We search for the pressure that sets the band gap of AlCl3 (C2/m) to 4.749 eV within 0.010 eV. Each run uses LDA in GPAW. Structural relaxation preceded these calculations and used PBE+D3(BJ). Calculations are available only at 0, 1, 2 and 4 GPa.

We begin with 0 GPa, which gives 5.049 eV. A value that is too high results from the first, extreme setting. Only the settings on one side stay in play. 2 GPa follows and gives 4.873 eV. The last two runs define a straight line. This line meets the target at about 3.4 GPa. We use 4 GPa, the nearest available setting, and obtain 4.756 eV. This is within the tolerance, so no further run is needed.

The table below gives every run in chronological order.

```
pressure (GPa)	band gap (eV)
0	5.049
2	4.873
4	4.756
```